Looking through crystals that contain aluminium for the effective hole mass we are after

The goal is an effective hole mass of 2.16 mₑ, within 0.08 mₑ. The candidates are 11 crystals that contain aluminium. We compute them one by one using PBEsol in VASP 6.6.1. First, the known values. Earlier calculations give each candidate's minimum direct gap, as listed here.

| candidate | minimum direct gap (eV) |
|---|---|
| ScAl2Ga5O12 (R3) | 3.548 |
| Al3BAs2P2 (Pmm2) | 0.568 |
| VAlO4 (P-42_1m) | 1.086 |
| InAlN2 (I-42d) | 1.370 |
| AlGa7N8 (Cm) | 2.126 |
| AlGa3SbAs3 (Cm) | 0.332 |
| Al3BN4 (C2/m) | 3.140 |
| ScZn4AlO7 (P6_3/mmc) | 1.811 |
| AlGaIn4P6 (Cm) | 0.963 |
| Al2GaInP4 (P-42m) | 1.534 |
| AlGa4N5 (I-4) | 2.184 |

We can lean on earlier results for crystals that contain aluminium. In those, the effective hole mass is mostly larger where the minimum direct gap is larger. So we pick candidates with that in mind.

Take AlGa3SbAs3 first. It gives 0.08 mₑ. We fell short. So we pick AlGa4N5, which has a larger minimum direct gap of 2.184 eV. The result is 0.43 mₑ. The result is too low, so the next minimum direct gap should be larger. ScAl2Ga5O12 has 3.548 eV. It gives 2.19 mₑ. This is close enough to 2.16 mₑ. So this crystal is the one we wanted.